At what pressure does the minimum direct gap of CdGeSn2O4 (Cm) come to 0.79 eV, within 0.01 eV? Calculations with LDA in GPAW answer this. The atomic positions and cell shapes were relaxed in advance, using rev-vdW-DF2. The available settings are limited to 0, 1.5, 3 and 4.5 GPa.

The first run, at 0 GPa, gives 0.72 eV.

The value from the first run, made at one end of the range of settings, is too low. The remaining candidates all lie on one side of it. Taking 1.5 GPa next, we get 0.79 eV. This lies within the tolerance around the target of 0.79 eV, and the search stops after two runs.